**Finding the biaxial strain in the (001) plane that gives TiCoSb (half-Heusler) a chosen minimum direct gap**

For TiCoSb (half-Heusler), we need the biaxial strain in the (001) plane at which its minimum direct gap comes to 1.74 eV within 0.01 eV. We find it with PBEsol runs in Quantum ESPRESSO. Any run has to use one of -1.2, 0, +1.2 and +2.4 %.

The first run, at 0 %, gives 1.80 eV. This lies above the target. A second run at -1.2 % sets the direction and gives 1.81 eV. That step went the wrong way, so the next run is at +1.2 %, on the other side. It gives 1.74 eV. Since this falls within the tolerance, no further run is needed.